The aim is to find the strain along [11-20] under uniaxial stress at which NbN (WC type) reaches a maximum zone-centre phonon frequency without LO shift of 531.63 cm⁻¹, to within 0.70 cm⁻¹. We use PET-OMat-S calculations, run in UPET. The settings we can compute are limited to -3, -2, -1 and 0 %.

The starting point is −1 %, with a result of 535.57 cm⁻¹.

That is too high, and one run does not tell us which way to go, so we try a second run at −2 %. It gives 540.67 cm⁻¹.

A straight line through the last two runs reaches the target at about −0.2 %. The nearest available setting is 0 %, which gives 531.43 cm⁻¹.

That is inside the tolerance for a target of 531.63 cm⁻¹, so we stop after three runs.